**Searching films with (100) faces for a wanted surface energy**

Using PET-MAD-S 1.6+D3(BJ) in UPET, we calculate the surface energy of 11 films with (100) faces, one at a time, until we find one at 0.768 J/m² within 0.070 J/m². For each candidate, the mean nearest-neighbour distance is already known from earlier calculations. The values are collected in the following table.

```
candidate       crystal structure    film  mean nearest-neighbour distance (Å)
Mg2CdO3(100)                 C2/m  19.8 Å                                 2.11
ZnGeN2(100)                Pna2_1   8.2 Å                                 1.83
Ag3BrCl2(100)                Immm   6.0 Å                                 2.71
Al4N3F3(100)                   C2  16.2 Å                                 1.84
Al4RuOs(100)                 C2/m  12.5 Å                                 2.58
BaSrBi(100)                  Imm2  10.3 Å                                 3.46
In2TeS(100)                Pmn2_1   4.2 Å                                 2.65
NbVBi2O8(100)               I-4m2  11.1 Å                                 1.86
Al4BSb5(100)                 Imm2   8.4 Å                                 2.50
ZnCd2Te3(100)               I-4m2   6.9 Å                                 2.70
Al3Ga2As5(100)              I-4m2   6.1 Å                                 2.43
```

We can use what earlier results tell us about films with (100) faces. In these, the ones with a larger mean nearest-neighbour distance mostly have a lower surface energy, and this steers the search.

1. The search opens with BaSrBi(100), whose calculated surface energy is 0.485 J/m².
2. That is too low, so next we take a crystal with a smaller mean nearest-neighbour distance: Ag3BrCl2(100), whose mean nearest-neighbour distance is 2.71 Å. It gives 0.560 J/m².
3. The value lies below the target, so we turn to Al4BSb5(100), whose mean nearest-neighbour distance of 2.50 Å is smaller. It comes out at 0.788 J/m².

This crystal matches the target of 0.768 J/m², so the search ends after three runs.